## Pressure and the mean nearest-neighbour distance of GeSnTeS (P4/mmm)

Calculations with LDA in VASP were used to find at which pressure the mean nearest-neighbour distance of GeSnTeS (P4/mmm) came to 2.820 Å, within 0.004 Å. Only 0, 2, 4 and 6 GPa were available as settings for the runs.

A first run was made at 0 GPa, giving 2.873 Å. At this point the result was too high. It is known that pressure usually brings the atoms closer together, so the search moved to 2 GPa. This gave 2.845 Å. A straight line through the last two runs reached the target at about 3.8 GPa. The nearest available setting was 4 GPa, which gave 2.820 Å. Since this lay within the tolerance, the search was complete.